Our task is to locate the biaxial strain in the (111) plane that brings the mean nearest-neighbour distance of SiSn (zinc blende) to 2.5994 Å, within 0.0030 Å, by means of PET-MAD-S 1.6+D3(BJ) calculations in UPET 0.3.1. Runs may be carried out at -4.5, -3, -1.5 and 0 %, and at no other settings.

At -1.5 %, the initial run gives 2.5772 Å.

As the value found so far is too low and stretching a crystal usually moves its atoms apart, the search continues with 0 %. The result at this setting is 2.5988 Å. This lies within the tolerance of the target, and the search ends here after two runs.